## Finding the share of N replaced by C at which ScIn3N4 (Pm) reaches the wanted lattice parameter b

We want to know at which share of N replaced by C the lattice parameter b of ScIn3N4 (Pm) comes to 3.611 Å, give or take 0.002 Å. The calculations were done with MACE-MPA-0 in MACE 0.3.16. I should say that runs are possible at 0, 6.25, 12.5 and 25 % and at nothing in between.

At 0 %, the first calculation gave 3.573 Å.

The first run was at one end of the available settings, and its result came out too low. That leaves only the settings on one side, so the next run used 12.5 %, which gives 3.582 Å.

Since the last step helped but didn't go far enough, I continued to 25 %. The result was 3.612 Å.

This result is close enough to 3.611 Å, so no further runs are needed. The search took three runs in total.